Tuning the in-plane stress of CaCuP (P6_3/mmc) by biaxial strain in the (0001) plane

At what biaxial strain in the (0001) plane is the in-plane stress of CaCuP (P6_3/mmc) equal to -3.33 GPa, within 0.30 GPa? We answer with r2SCAN runs in VASP 6.6.1. The available settings are limited to -1.5, -0.75, +0.75 and +1.5 %.

The first run, at +1.5 %, gives 3.06 GPa. With the value too high and given that more stretching needs more tensile stress, the search moves to -0.75 %. Result: -1.63 GPa. The last two runs, joined by a straight line, meet the target at about -1.57 %. At -1.5 %, the nearest setting, the result is -3.41 GPa. Close enough to -3.33 GPa, within the tolerance. Done.